**Controlling the in-plane stress of Al2PN (P3m1) with the biaxial strain in the (0001) plane: a worked exercise**

The task is to find the biaxial strain in the (0001) plane that brings the in-plane stress of Al2PN (P3m1) to −2.445 GPa, within 0.500 GPa. Each run is a calculation with PBEsol+D3(BJ) in SIESTA 5.4.2. The calculations are limited to the settings -2, -1, +1 and +2 %.

Step 1: run at +1 %. The value is 1.950 GPa. Physics helps here: more stretching needs more tensile stress. The current value is too high. So we move to −2 %. Its result is −5.072 GPa. A linear estimate from the last two runs gives about −0.9 %. The nearest setting we can use is −1 %. There the value is −2.465 GPa. The tolerance is met. The search took three runs.